### Screening films that contain copper by work function

The question: which of 12 films that contain copper has a work function of 4.469 eV, within 0.060 eV? The work function is calculated with r2SCAN in VASP 6.6.1, one candidate at a time. Earlier calculations give the mean nearest-neighbour distance of each candidate. The table lists these values.

\begin{tabular}{lrrr}
\hline
candidate & crystal structure & film & mean nearest-neighbour distance (Å) \\
\hline
Cu2Ag(10-10) & P-3m1 & 4.7 Å & 2.49 \\
Al6CuRu2(100) & C2/m & 4.2 Å & 2.56 \\
CuAg(11-20) & R-3m & 5.5 Å & 2.56 \\
CrCuS2(11-20) & R3m & 3.5 Å & 2.22 \\
Al3Cu(111) & Cu3Au type & 4.5 Å & 2.71 \\
AlNiCu(110) & I4mm & 6.2 Å & 2.42 \\
CuO(101) & P4\_2/mmc & 7.6 Å & 1.86 \\
Cu2Pt(100) & P2\_1/m & 8.9 Å & 2.48 \\
TiCu(001) & P4/nmm & 5.8 Å & 2.57 \\
Al3Cu3Ru4(100) & C2/m & 21.8 Å & 2.51 \\
Cu3AuSn4(10-10) & P-3m1 & 10.8 Å & 2.59 \\
Zr2Cu(110) & I4/mmm & 11.3 Å & 2.76 \\
\hline
\end{tabular}

Among films that contain copper, a larger mean nearest-neighbour distance mostly goes with a smaller work function. Earlier results show this. It guides which candidate to try next. First candidate: Al6CuRu2(100), with a work function of 3.614 eV. Below the target, so we move to a smaller mean nearest-neighbour distance. CrCuS2(11-20) (2.22 Å) yields 5.079 eV. The linear estimate from the last two results is a mean nearest-neighbour distance of about 2.36 Å. Among the remaining candidates, AlNiCu(110) is nearest, with 2.42 Å. The result is 4.832 eV. The last result is too high. So the next candidate has a larger mean nearest-neighbour distance: Al3Cu3Ru4(100), at 2.51 Å. It gives 4.026 eV. Linear estimate from the last two results: mean nearest-neighbour distance about 2.46 Å. Closest remaining candidate Cu2Pt(100) (2.48 Å) gives 5.234 eV. We are above the target. We pick a crystal with a larger mean nearest-neighbour distance. That is Cu2Ag(10-10), with 2.49 Å, and it gives 4.486 eV. That crystal meets the target of 4.469 eV. The search ends after six runs.